Screening of crystals of space group P3m1 that contain phosphorus for a chosen shear modulus

The task was to identify, among 12 crystals of space group P3m1 that contain phosphorus, a crystal with a shear modulus of 48.70 GPa ± 3.00 GPa. I calculated candidates one by one using PET-OMat-S in UPET.

For each candidate, the formation energy from earlier calculations is as follows.

| candidate | formation energy (eV/atom) |
|---|---|
| In3As2P | -0.23 |
| Al2BAs2P | -0.21 |
| AlIn2P3 | -0.34 |
| In3Bi2P | 0.02 |
| AlGa5As2P4 | -0.26 |
| AlBPN | -0.77 |
| Al2Ga6AsP7 | -0.45 |
| Ga3BSbP3 | -0.02 |
| In3Sb2P | -0.11 |
| B3AsPN | -0.03 |
| Al6PN5 | -1.17 |
| AlGa2PN2 | -0.40 |

I guide the choice by a trend seen in earlier results for crystals of space group P3m1 that contain phosphorus: those with a higher formation energy mostly have a lower shear modulus.

I began with In3As2P, whose shear modulus I calculated as 27.68 GPa. To bring the value up, I picked Al2Ga6AsP7, with a lower formation energy (-0.45 eV/atom), and got 46.61 GPa. That matches the target of 48.70 GPa within the tolerance, so this is the crystal I was after.